## Search over share of Pb replaced by Sn for a chosen mean nearest-neighbour distance of PbS (rock salt)

At which share of Pb replaced by Sn does the mean nearest-neighbour distance of PbS (rock salt) come to 3.0039 Å, within 0.0040 Å? Calculations with PBE in VASP answer this. No values are stored for settings other than 0, 25, 50, 75 and 100 %.

Starting at 75 % gives a value of 2.9451 Å. At this point the value is too low. To find out which way to go, a run at 25 % is added, and it gives 2.9872 Å.

By a linear estimate from the last two runs, the target lies at about 5 %. Running at 0 %, the nearest available setting, gives 3.0062 Å. Since this lies within the tolerance of the target, no further runs are needed.